Calculations with PBEsol in GPAW are performed on one candidate at a time to find which of 10 films that contain sulfur has a surface energy of 0.46 J/m², within 0.01 J/m².

For each candidate, the mean nearest-neighbour distance obtained in earlier calculations is given in the table below.

```
candidate	crystal structure	film	mean nearest-neighbour distance (Å)
YTi2S4I(101)	P4/mmm	4.1 Å	2.396
BaCu2S2(100)	I4/mmm	3.9 Å	2.351
MgZn2CdS4(11-20)	P3m1	7.8 Å	2.316
BaSeS3(100)	P2_1/m	16.3 Å	2.398
Sn2TeS(11-20)	R-3m	8.5 Å	2.719
BPS4(100)	I-4	13.2 Å	1.940
In2TeS(100)	Pmn2_1	4.2 Å	2.653
SnPb2S3(100)	Immm	8.3 Å	2.664
ZnCd4Se3S2(100)	Imm2	6.2 Å	2.447
Ge2TeS(11-20)	R3m	6.0 Å	2.486
```

Among films that contain sulfur, a larger mean nearest-neighbour distance has been found in earlier results to go mostly with a lower surface energy, and the selection was guided accordingly.

1. For Sn2TeS(11-20), the first crystal calculated, the surface energy comes out as 0.29 J/m².
2. The value is too low, and Ge2TeS(11-20), having a smaller mean nearest-neighbour distance of 2.486 Å, is therefore examined. It gives 0.42 J/m².
3. A linear estimate from the two most recent results suggests a mean nearest-neighbour distance of roughly 2.414 Å. The closest candidate left is BaSeS3(100), at 2.398 Å, which yields 0.32 J/m².
4. The value for BaSeS3(100) does not follow the rule of thumb and lies further from the target. Other factors besides the mean nearest-neighbour distance must therefore play a role, and the search goes on. To raise the result, a crystal with a smaller mean nearest-neighbour distance is selected: MgZn2CdS4(11-20) (2.316 Å). Its calculation yields 0.45 J/m².

This crystal is therefore the one that was sought, and the search was concluded after four runs.